## Finding the biaxial strain in the (001) plane that gives Zr2HfTaMo2 (Imm2) its target density

At which biaxial strain in the (001) plane does the density of Zr2HfTaMo2 (Imm2) hit 10.682 g/cm³, within 0.030 g/cm³? We find out by running PBEsol calculations in VASP. For this study, runs are limited to -3, -1.5, 0, +1.5 and +3 %, with nothing in between.

The first run, at -3 %, gives 10.976 g/cm³. So far the result is too high. We know that stretching a crystal usually lowers its density, so that points to 0 % as the next setting. It gives 10.694 g/cm³. That is inside the tolerance, so the search stops here after two runs.